PBE calculations in VASP, one candidate at a time, are used to find which of 9 films that contain arsenic has a minimum direct gap of 0.68 eV to within 0.06 eV.

The table lists the mean nearest-neighbour distance of each candidate, taken from earlier calculations.

| candidate | crystal structure | film | mean nearest-neighbour distance (Å) |
|---|---|---|---|
| Al2Ga3Sb3As2(11-20) | R3m | 6.4 Å | 2.577 |
| Al2Ga3Sb2As3(100) | I-4m2 | 8.4 Å | 2.520 |
| NaAlAsI(110) | Fmmm | 5.9 Å | 2.622 |
| GaIn2As2P(100) | I-4m2 | 4.2 Å | 2.490 |
| Al4SbAsP2(010) | Cm | 10.1 Å | 2.412 |
| Ga4As3P(010) | Cm | 4.0 Å | 2.380 |
| Ca4AsPI2(010) | C2/m | 8.7 Å | 2.903 |
| Al4SbAs3(010) | Cm | 4.1 Å | 2.450 |
| Bi4AsTe4I(010) | C2/m | 8.7 Å | 2.910 |

In earlier results for films that contain arsenic, mean nearest-neighbour distance and minimum direct gap mostly move in opposite directions: a larger mean nearest-neighbour distance goes with a smaller minimum direct gap. The next candidate is chosen on that basis.

The search starts at Al4SbAsP2(010), which gives a minimum direct gap of 0.91 eV. The result is too high. Moving to a larger mean nearest-neighbour distance, GaIn2As2P(100) at 2.490 Å gives 1.31 eV. The result for GaIn2As2P(100) moved away from the target, against the rule of thumb. Mean nearest-neighbour distance is not all that counts. The search continues. To bring the value down, Al2Ga3Sb3As2(11-20) is chosen for its larger mean nearest-neighbour distance (2.577 Å). Result: 0.31 eV. Linear estimate: target near mean nearest-neighbour distance 2.545 Å. Al2Ga3Sb2As3(100), at 2.520 Å, is closest among those left and gives 0.72 eV. The result is close enough to 0.68 eV, and the search ends with this crystal.